Screening of crystals of four elements for a target value of band gap

A crystal with a band gap of 3.133 eV, within a tolerance of 0.100 eV, is sought among 15 crystals of four elements. Calculations are performed one crystal at a time, with AM05 in VASP 6.6.1. These calculations start from structures relaxed with a different method, r2SCAN. The table below lists the candidates together with their mean atomic mass, which is available beforehand.

```json
[
  {"candidate": "Hf2SiSnO8 (I-4m2)", "mean atomic mass (u)": 52.65},
  {"candidate": "AlGaAsN (Pmm2)", "mean atomic mass (u)": 46.41},
  {"candidate": "TaNbGa2O8 (P2)", "mean atomic mass (u)": 45.11},
  {"candidate": "BaSrCo2O6 (P4/mmm)", "mean atomic mass (u)": 43.88},
  {"candidate": "In2Au2PdSb (R3m)", "mean atomic mass (u)": 141.96},
  {"candidate": "Ga5SbAsP3 (R3m)", "mean atomic mass (u)": 63.82},
  {"candidate": "LaMnPO (P4/nmm)", "mean atomic mass (u)": 60.21},
  {"candidate": "Ba2TaBiO6 (P4/mmm)", "mean atomic mass (u)": 76.06},
  {"candidate": "Mg2SiSnO6 (R3)", "mean atomic mass (u)": 29.14},
  {"candidate": "Zr10AlSnPb6 (P-31m)", "mean atomic mass (u)": 127.84},
  {"candidate": "Ta2Ge2SnC (I-4m2)", "mean atomic mass (u)": 106.31},
  {"candidate": "BaCaZr2O6 (P4/mmm)", "mean atomic mass (u)": 45.59},
  {"candidate": "NaLaTi2O6 (P4/mmm)", "mean atomic mass (u)": 35.36},
  {"candidate": "LaLuSc2O6 (I-42m)", "mean atomic mass (u)": 49.98},
  {"candidate": "ZnCd5Te4Se2 (P3m1)", "mean atomic mass (u)": 107.98}
]
```

In earlier results for crystals of four elements, the mean atomic mass and the band gap mostly move in opposite directions: a higher mean atomic mass goes with a smaller band gap. This trend is used in selecting the next candidate.

Starting with ZnCd5Te4Se2, a value of 0.278 eV was obtained.

Being below the target, the result points to a lower mean atomic mass. For BaCaZr2O6 (mean atomic mass 45.59 u), the calculation gave 3.207 eV.

This crystal reproduces 3.133 eV within the tolerance and is therefore the one that was looked for.